The task is to find the strain along [110] under uniaxial stress at which the transverse strain of LiHg (CsCl type) reaches 0.3 %, within 0.1 %. This is answered by calculations with PBEsol in VASP 6.6.1. Calculations can be carried out only at the following settings: -1.5, -0.75, +0.75 and +1.5 %.

At +0.75 %, the first calculation yields -0.2 %. The current value is too low. It is known that a crystal that is stretched in one direction usually shrinks across it, so the search continues with -0.75 %, which yields 0.3 %. The target is thus met within the tolerance, and the search concludes after two runs.